The goal is a crystal with a volume per atom of 11.031 Å³. A deviation of up to 0.300 Å³ is accepted. There are 10 crystals of space group Imma that contain oxygen to choose from. We calculate them one by one with r2SCAN in VASP.

The table below gives the known mean atomic mass of each candidate.

```
candidate	mean atomic mass (u)
ZnSnO2	54
LaAlO3	43
WMoS3O	65
ZnAlInO4	39
AlFe2O4	29
LaHfNO2	73
ScAlO3	24
BaZrTi2O7	40
YAlO3	33
LaZrNO2	55
```

Earlier results for crystals of space group Imma that contain oxygen show that those with a higher mean atomic mass mostly have a larger volume per atom. This guides the choice of candidate.

BaZrTi2O7 is calculated first. It gives 12.381 Å³.

The result is too high. We turn to a lower mean atomic mass and choose YAlO3 (33 u). It yields 10.107 Å³.

A linear estimate from the last two results points to a mean atomic mass near 36 u. The closest remaining candidate is ZnAlInO4 (39 u). Its result is 11.097 Å³.

This meets the target of 11.031 Å³, so the search ends here.